We want to find, among 10 crystals of space group Pm, a crystal whose band gap is 0.341 eV, allowing 0.030 eV. The band gap is calculated for one candidate after another with PBEsol+D3(BJ) in GPAW. Before these calculations, the structures had been relaxed with a different method, r2SCAN. The mean atomic mass is already known for each candidate, as listed below.

```
candidate     mean atomic mass (u)
Al2Tl2SbAsP2                  90.2
ZnGa2In2CdO8                  48.2
ZnCd3Se4                      89.8
In4Sb2AsP                    101.1
ZnCd3S4                       66.4
Bi2SbAs5Te6                  120.0
ZnCd3TeSe2S                   90.0
Bi3As5Te6                    126.2
BiSb2As5Te6                  113.8
Zn5HgSe6                      83.4
```

For crystals of space group Pm, earlier results suggest that where the mean atomic mass is higher, the band gap is mostly smaller. That points us toward the next candidate.

We start with In4Sb2AsP, which gives 0.000 eV. We are below the target, so we move to a lower mean atomic mass and take Zn5HgSe6 (83.4 u). The result is 0.564 eV. From a linear estimate based on the last two results, the target lies at a mean atomic mass of about 90.4 u. The nearest remaining candidate, Al2Tl2SbAsP2 with 90.2 u, gives 0.000 eV. The straight line through the two most recent results meets the target at a mean atomic mass near 86.1 u. So ZnCd3Se4 is next, at 89.8 u, and it gives 0.531 eV. We are above the target, so we move to a higher mean atomic mass and take ZnCd3TeSe2S (90.0 u). The result is 0.292 eV. Let us take stock. The results so far, read together with the guiding rule, place the wanted mean atomic mass between 89.8 u and 90.0 u, with 0.341 eV as the aim. No candidate we have not yet tried falls inside that window, so the search stops here. The nearest we came was 0.292 eV, for ZnCd3TeSe2S.